**Selecting among crystals of space group R-3m by Young's modulus**

We search 9 crystals of space group R-3m for one with a Young's modulus of 53.3 GPa. A deviation of up to 1.0 GPa is accepted. Each candidate is calculated in turn with rVV10 in the unnamed plane-wave code.

We already have the formation energy of each candidate from earlier calculations. The values are as follows.

| candidate | formation energy (eV/atom) |
|---|---|
| MgSc2Se4 | -1.349 |
| GeBi2Te4 | -0.189 |
| PbSb2Te2S2 | -0.354 |
| GePb3Se4 | -0.317 |
| GeSn3I8 | -0.837 |
| Ge4Te3Se | -0.129 |
| Hf3TiTe8 | -0.709 |
| Bi2TeSe2 | -0.300 |
| PbAs2Te2S2 | -0.248 |

Among crystals of space group R-3m, a higher formation energy mostly goes with a higher Young's modulus. Earlier results show this. We use it to choose the next candidate. The first crystal tried is Hf3TiTe8. The result is 33.1 GPa. Since the result is too low, the next candidate has a higher formation energy. It is GeBi2Te4, whose formation energy is -0.189 eV/atom. The calculation gives 54.0 GPa. At 54.0 GPa, GeBi2Te4 meets the target. This took two runs.